**What pressure gives Mn4FeCo4Ni4Cu3 (I4mm) the wanted volume per atom**

For Mn4FeCo4Ni4Cu3 (I4mm) I look for the pressure that brings the volume per atom to 11.57 Å³, give or take 0.03 Å³, using PBE in the unnamed plane-wave code. My calculations are restricted to 0, 2.5, 5 and 10 GPa, so the answer has to come from those runs.

The first setting I try is 5 GPa. Result: 11.25 Å³. The last result is too low, and pressure lowers the volume per atom. I therefore chose 2.5 GPa as the next setting. Result: 11.40 Å³. A straight line through the last two runs reaches the target at about -0.3 GPa. The nearest available setting is 0 GPa, which gives 11.56 Å³. That is within the tolerance, so I stop here after three runs.